In this example we search 11 crystals of space group I-42m that contain sulfur for a band gap of 1.463 eV, allowing 0.060 eV, and we calculate the band gap of one candidate at a time with PBE in SIESTA 5.4.2.

The following table summarises the mean nearest-neighbour distance for all candidates, as obtained in earlier calculations.

| candidate | mean nearest-neighbour distance (Å) |
|---|---|
| ZnAg2SiS4 | 2.307 |
| TiCu4S4 | 2.332 |
| Li2TiCu2S4 | 2.341 |
| ZnAg2PbS4 | 2.466 |
| MnCu2SnS4 | 2.354 |
| ZnAu2GeS4 | 2.378 |
| TiCdCu2S4 | 2.341 |
| Cu2ZnSnS4 | 2.346 |
| ZnAg2SnS4 | 2.457 |
| Li3PS4 | 2.225 |
| Zr3HfS8 | 2.521 |

For crystals of space group I-42m that contain sulfur, earlier results suggest that the mean nearest-neighbour distance and the band gap tend to move in opposite directions: a larger mean nearest-neighbour distance mostly comes with a smaller band gap. This helps us choose among the candidates. Our first choice is ZnAg2PbS4, for which we obtain 0.000 eV. To raise the result, a candidate with a smaller mean nearest-neighbour distance is selected: TiCu4S4 (2.332 Å), giving 1.467 eV. With this result inside the tolerance, we have found the crystal we were looking for.